At what share of Co replaced by Zn does Co3Ir (Cmmm) reach a maximum atomic spin moment of 1.724 μB, within 0.005 μB? Calculations with PBEsol in VASP 6.6.1 can answer that, as follows. Runs can be set up at 0, 4.17, 8.33 and 16.67 %, but not at any setting other than these.

I started at 4.17 %, which gives 1.737 μB. Too high so far. To see which way the value moves, a second run at 0 % is needed, and it gives 1.739 μB. The direction was wrong. Going the other way, to 8.33 %, the result is 1.712 μB. The neighbouring settings 4.17 % and 8.33 % give results on either side of 1.724 μB, but both miss the tolerance, and there is nothing in between to try. The better of the two is 8.33 %, with 1.712 μB. Linear interpolation between them suggests the target would be reached at about 6.3 %.